## Finding a crystal with the wanted density among crystals that contain iron

Which of 11 crystals that contain iron has a density of 6.184 g/cm³, within 0.300 g/cm³? We calculate the density one candidate at a time with PET-OMat-S in UPET 0.3.1. The table lists the mean atomic mass of each candidate, which is already known.

```
candidate     structure  mean atomic mass (u)
Be5Al4Fe2          C2/m                    24
FeCoNi2Pt4         Pmmm                   127
CeFeSi           P4/nmm                    75
LuFe2       cubic Laves                    96
Fe3NiB4              Pm                    34
Ti2GaFe3       P6_3/mmc                    55
Li2FeCoO4          R-3m                    24
MnCr2Fe          P4/mmm                    54
Sc2AlFeO6           R-3                    27
FeMo2             P-3m1                    83
Fe2CoPd            P3m1                    69
```

Earlier results for crystals that contain iron suggest a rule of thumb. If the mean atomic mass is higher, the density is mostly higher as well, and this steers the search. First comes FeCoNi2Pt4, with a result of 15.909 g/cm³. We need a lower result, so we take Fe3NiB4, with a lower mean atomic mass of 34 u. The calculation gives 7.050 g/cm³. Since the value is too high, we try Sc2AlFeO6, which has a lower mean atomic mass (27 u). It gives 4.166 g/cm³. No untried candidate lies in the range the search now points to. The results and the search rule call for a mean atomic mass between 27 u and 34 u. The closest we get is 7.050 g/cm³, for Fe3NiB4, so the search ends without a match.